The aim is to find the biaxial strain in the (001) plane at which BaZnSeO (Pm) has a band gap of 0.85 eV, within 0.02 eV. The runs use PBE in VASP. The possible settings are -3, -1.5, 0, +1.5 and +3 %. Values between them were not calculated.

The first run is made at 0 %. The result is 0.95 eV. This is too high. One run does not show which way to go. A second run is made at −1.5 %. It gives 0.85 eV. This is within the tolerance, and the search ended.